Target band gap within crystals that contain lutetium

The target is a band gap of 2.28 eV, within 0.20 eV. The candidates are 16 crystals that contain lutetium. One candidate at a time is calculated with PBE in GPAW 26.7.0. The crystal structures had been relaxed beforehand with PBEsol.

Already known for all candidates is the mean atomic mass. It appears in the table.

```
candidate     structure  mean atomic mass (u)
LuScGaN3           I4mm                 55.28
LaLuMgO4           I4mm                 57.45
LaLuF6             P2/m                 53.48
LiLu2AgS4            Pm                 74.12
LuZrPt4           F-43m                174.42
LaLuO3             P3m1                 72.38
Lu2ScAlO6        P4/mmm                 51.79
LuYH6O6             P-6                 26.14
LuSc2TaO7        C222_1                 50.71
K2LuAuI6          Fm-3m                121.15
LiLu4CuAg2S8         Cm                 77.66
Lu2CuAgS4            Pm                 81.20
NaLuC4               Cm                 41.00
LuYSc2O6         P4/mmm                 44.98
LuNbO4             P2_1                 55.31
Lu2ScTaO7          Ama2                 62.53
```

Among crystals that contain lutetium, a higher mean atomic mass mostly goes with a smaller band gap. This rule comes from earlier results. It is used to pick the next candidate.

For LuZrPt4, the first candidate, the band gap is 0.00 eV.

The result falls short. Next comes K2LuAuI6, with a lower mean atomic mass of 121.15 u. The calculation gives 0.81 eV.

This is below the target. The next candidate should have a lower mean atomic mass. The choice is LiLu4CuAg2S8 (77.66 u), which gives 1.77 eV.

If the last two results are joined by a straight line, the target corresponds to a mean atomic mass of roughly 54.56 u. Among those not yet calculated, LuScGaN3 (55.28 u) is nearest, and the result is 0.25 eV.

The calculation for LuScGaN3 did not bring the target closer. Clearly the mean atomic mass does not decide alone. The search continues. A result that is too low calls for a lower mean atomic mass. The candidate LuYH6O6 has 26.14 u. It yields 3.95 eV.

The linear estimate from the last two results is a mean atomic mass of roughly 39.29 u. NaLuC4, with 41.00 u, is the closest of those left, and its result is 2.20 eV.

The crystal matches the target within the tolerance. No further candidates are needed.